At what biaxial strain in the (110) plane does the band gap of SrF2 (fluorite) reach 7.626 eV, within 0.008 eV? Calculations with r2SCAN in Quantum ESPRESSO answer the question. A separate method, PBEsol, was used to relax the structures first. Runs were possible at a fixed set of values, namely -1.5, -0.75, 0, +0.75 and +1.5 %.

We start at +0.75 %. The result is 7.571 eV. So far the value is too low. To learn which way to move, we also run at -0.75 %. That gives 7.653 eV. The last two runs define a straight line. It hits the target at roughly -0.26 %. At 0 %, the nearest setting, the value is 7.630 eV. This meets the target closely enough, and the search ends.